I tried to determine the biaxial strain in the (10-10) plane at which Ga3In2Sb4P (R3m) reaches a volume per atom of 29.93 Å³, allowing a deviation of 0.06 Å³. All runs were done with PBE in VASP. I could only run the calculations at -3, -2, -1 and 0 %.

The first calculation was at 0 %, and the result was 30.68 Å³.

Because stretching a crystal usually gives it more volume, and my value was too high, I tried -1 % next and obtained 30.30 Å³.

From a linear estimate based on the last two runs, the target should be at about -2.0 %. I ran the closest available setting, -2 %, and got 29.92 Å³.

Since this lies within the tolerance, I took it as the final result and stopped.